For HfMn3Fe3SiGe5 (P2), we need the biaxial strain in the (100) plane at which its in-plane stress comes to 2.03 GPa within 0.50 GPa. We find it with MACE-MPA-0 runs in MACE 0.3.16. We can run at -1.6, -0.8, +0.8 and +1.6 % only.

We start at -0.8 % and obtain -2.39 GPa. The value so far is too low. Since more stretching needs more tensile stress, the next run uses +1.6 %, which gives 4.21 GPa. Drawing a straight line through the last two points puts the target near +0.81 %. We run the closest available setting, +0.8 %, and get 2.19 GPa. That is close enough to the target of 2.03 GPa, and the search stops here.